Here is the question. Which of these 8 crystals that contain rhenium has a maximum atomic spin moment of 1.548 μB, within 0.030 μB? We calculate the maximum atomic spin moment one candidate at a time, with r2SCAN in VASP. The atoms were not relaxed in these runs. That step had been done before, with rev-vdW-DF2.

From earlier calculations, we already know the density of states near the Fermi level of each candidate. Here they are.

```
candidate,structure,DOS within 0.2 eV of the Fermi level (states/eV per atom)
ReSnSe4,P2/m,0.41
ReMoTeSe3,P3m1,0.36
ReSnSe2S2,P3m1,0.41
VReTe2Se2,P-6m2,0.41
ReWTeSe3,P3m1,0.33
PtReTe4,P2/m,0.52
Re2Te3Se,P3m1,0.46
ReTe2,CdI2 type,0.58
```

Here is a rule of thumb for crystals that contain rhenium. When the density of states near the Fermi level is higher, the maximum atomic spin moment is mostly larger, too. Earlier results support this, and we use it to choose.

We start with ReSnSe4. The result is 1.473 μB. That is too low. So we want a crystal whose density of states near the Fermi level is higher. We take Re2Te3Se, with a density of states near the Fermi level of 0.46 states/eV per atom. It gives 1.027 μB. With Re2Te3Se, we got further from the target. The rule of thumb did not hold here. The density of states near the Fermi level clearly is not the whole story. We fell short. So we pick ReTe2, which has a higher density of states near the Fermi level of 0.58 states/eV per atom. The result is 1.547 μB. That is close enough to the target. This crystal is the one, and it took three runs to find.